### Finding the biaxial strain in the (001) plane that gives TaNbSb2O10 (Pm) the wanted minimum direct gap

I want to know at which biaxial strain in the (001) plane the minimum direct gap of TaNbSb2O10 (Pm) comes to 2.103 eV, within 0.050 eV. To find out, I run TPSS calculations in VASP. Before these calculations, I relaxed the crystal structures with PBEsol. For this question, I am limited to -2.4, -1.2, 0, +1.2 and +2.4 %.

At 0 % the calculation gives 1.865 eV. The value is too low. With only one run I cannot tell in which direction to move, so I try +2.4 % next and obtain 1.215 eV.

A straight line through the last two runs reaches the target at about -0.9 %. The nearest setting available is -1.2 %, which gives 2.129 eV. The result is close enough to the target, so I end the search after three runs.